Which of 10 crystals that contain antimony has a maximum zone-centre phonon frequency without LO shift of 646 cm⁻¹, within 20 cm⁻¹? The maximum zone-centre phonon frequency without LO shift is calculated for one candidate at a time, with SevenNet-l3i5 in SevenNet. Earlier calculations give the volume per atom of each candidate. The table lists them.

| candidate | structure | volume per atom (Å³) |
|---|---|---|
| LaTi2SbO6 | Cm | 13.0 |
| AlGaIn2Sb4 | P-4m2 | 33.2 |
| TaAg2SbO6 | R-3 | 12.3 |
| SrSn2Sb2 | P-3m1 | 34.0 |
| In4SbAs2P | R3m | 30.6 |
| Al3Ga2Sb2P3 | R3m | 24.1 |
| SbTe | rock salt | 31.8 |
| In2SbAs | P3m1 | 33.0 |
| Al5Sb4As | R3m | 29.0 |
| Ga4SbN3 | Amm2 | 16.5 |

A rule from earlier results applies to crystals that contain antimony. Those with a larger volume per atom mostly have a lower maximum zone-centre phonon frequency without LO shift. So the volume per atom guides the choice. The first candidate is In2SbAs. Its maximum zone-centre phonon frequency without LO shift comes out at 197 cm⁻¹. That is too low. So a crystal with a smaller volume per atom comes next: Ga4SbN3, whose volume per atom is 16.5 Å³. It gives 436 cm⁻¹. Below target, so the search turns to a smaller volume per atom. TaAg2SbO6 has 12.3 Å³ and gives 832 cm⁻¹. A straight line through the last two results puts the target at a volume per atom of about 14.3 Å³. Of those left, LaTi2SbO6 comes nearest, at 13.0 Å³. It gives 567 cm⁻¹. After four runs, no match has turned up. The guiding rule, together with these results, places the wanted volume per atom between 12.3 Å³ and 13.0 Å³. No candidate left to try lies inside that window. Of all the crystals computed, LaTi2SbO6 came nearest, with 567 cm⁻¹.